## Searching crystals that contain sulfur for a wanted minimum direct gap

This entry records a search among 8 crystals that contain sulfur for a minimum direct gap of 1.78 eV, within 0.07 eV. I run LDA in Quantum ESPRESSO for one candidate at a time. The crystal structures were relaxed beforehand with HSE06+D3, not with the method used here. The mean atomic mass is already known for every candidate and is listed below.

| candidate | structure | mean atomic mass (u) |
|---|---|---|
| SnS2 | P6_3mc | 60.94 |
| ZrS3 | P2_1/m | 46.85 |
| SO2 | Aea2 | 21.35 |
| La2Te2S | R-3m | 113.02 |
| Mo2SeS3 | Pm | 61.18 |
| MoS2 | R3m | 53.36 |
| CS2 | Pbcn | 25.38 |
| Ga2SeS | Cm | 62.62 |

The choice is guided by earlier results for crystals that contain sulfur, where a higher mean atomic mass has mostly come with a smaller minimum direct gap.

I start with SnS2, which gives 1.46 eV.

To bring the value up I go to a lower mean atomic mass: MoS2 at 53.36 u gives 1.80 eV.

This is the crystal I was looking for.